Matching a target density within a set of crystals of space group Immm

The question is which of 9 crystals of space group Immm has a density of 10.41 g/cm³, within 0.10 g/cm³. The density is calculated for one candidate at a time with PBEsol in the unnamed code. Here is the mean atomic mass of every candidate, which is already available.

<table>
<tr><th>candidate</th><th>mean atomic mass (u)</th></tr>
<tr><td>ZrHf2S6</td><td>71.17</td></tr>
<tr><td>Li2NiO2</td><td>20.91</td></tr>
<tr><td>Cu2Rh</td><td>76.67</td></tr>
<tr><td>Li2PtO2</td><td>48.19</td></tr>
<tr><td>Sc2InN3</td><td>41.13</td></tr>
<tr><td>Li2PdO2</td><td>30.46</td></tr>
<tr><td>Ti2VC3</td><td>30.45</td></tr>
<tr><td>YCr2B6</td><td>28.64</td></tr>
<tr><td>HfSi3O8</td><td>32.56</td></tr>
</table>

To choose the next candidate, it helps that for crystals of space group Immm a higher mean atomic mass has mostly gone with a higher density in earlier results.

I started with YCr2B6, whose density comes out as 5.31 g/cm³. The value is below the target. A crystal with a higher mean atomic mass is needed, so I took Cu2Rh (mean atomic mass of 76.67 u), and it gives 10.43 g/cm³. So this is the one, and the search ends after two runs.